## Finding the biaxial strain in the (0001) plane that gives TiAs (NiAs type) a chosen volume per atom

The question here is at which biaxial strain in the (0001) plane the volume per atom of TiAs (NiAs type) reaches 17.77 Å³, within 0.02 Å³. We answer it with r2SCAN calculations in the unnamed code. The settings we can run are -0.8, 0, +0.8 and +1.6 %, and those are the only ones available to us.

We begin at 0 %, which gives 17.62 Å³. The result is too low. It helps to recall that stretching a crystal usually gives it more volume. Following that, we try +1.6 %, which gives 17.92 Å³. A straight line through the last two runs reaches the target at about +0.80 %. The nearest setting we can use is +0.8 %, and it gives 17.77 Å³. That is within the tolerance, and the search stops after three runs.